**Search over isotropic strain for a target shortest interatomic distance in CdS (wurtzite)**

Goal: find the isotropic strain at which CdS (wurtzite) has a shortest interatomic distance of 2.598 Å within 0.004 Å, using PBEsol calculations in the unnamed plane-wave code. Sampling is restricted to 0, +0.6, +1.2, +1.8, +2.4 and +3 %, with nothing in between.

At 0 %, the first run gives 2.521 Å. So far the result is too low. Because stretching the lattice lengthens the bonds, the search turns to +0.6 %. The run there gives 2.536 Å. From the last two results, a straight line suggests roughly +3.08 %. The nearest choice is +3 %, which gives 2.596 Å. This falls within the tolerance, so the search for 2.598 Å ends with three runs.